## Target volume per atom for Sr2TiNbO6 (P4/mmm) and the biaxial strain in the (001) plane that yields it

Question: at which biaxial strain in the (001) plane does the volume per atom of Sr2TiNbO6 (P4/mmm) reach 12.64 Å³, within 0.03 Å³? Calculations with PET-OMat-S in UPET answer it. Runs are available only at -3, -2, -1 and 0 %.

The search starts at -1 %. The result is 12.84 Å³. So far the value is too high. The search moves to -2 % because stretching a crystal usually gives it more volume. Result: 12.66 Å³. That is close enough to 12.64 Å³. Search done after two runs.